### Pressure as a control parameter for the density of LuVO4 (I4_1/amd)

For LuVO4 (I4_1/amd), the pressure required to bring the density to 6.344 g/cm³, within 0.020 g/cm³, was established by a series of PBEsol calculations with GPAW. Only the settings 0, 3, 6 and 9 GPa could be sampled in the calculations.

A first run at 9 GPa gave 6.688 g/cm³. The value obtained so far was too high. Since pressure raises the density, the search moved to 3 GPa, which gave 6.462 g/cm³.

The target is reached at about −0.1 GPa according to a straight line through the last two results. At 0 GPa, the closest available setting, 6.336 g/cm³ was found. The target of 6.344 g/cm³ is thus met within the tolerance, and the search was concluded after three runs.